**Finding the thickness of a film with (010) faces that gives Zn2CdO3 (Imm2) a chosen mean nearest-neighbour distance**

This search looks for the thickness of a film with (010) faces at which the mean nearest-neighbour distance of Zn2CdO3 (Imm2) equals 1.977 Å, to within 0.002 Å. All runs are done with PBEsol in VASP 6.6.1. Only 5, 10, 15 and 20 Å are possible as settings for the runs.

The first setting is 5 Å, and it gives 1.924 Å. The first run used a setting at one end of the range, and its result was too low. Only settings on one side of it remain. The next run uses 10 Å and gives 1.962 Å.

The target is still ahead in the same direction. The next run is at 20 Å. It gives 1.984 Å. The target lies between the results at 10 Å and 20 Å, so the next run is at 15 Å, between them. It gives 1.978 Å. That lies within the tolerance around the target of 1.977 Å. The search stops here.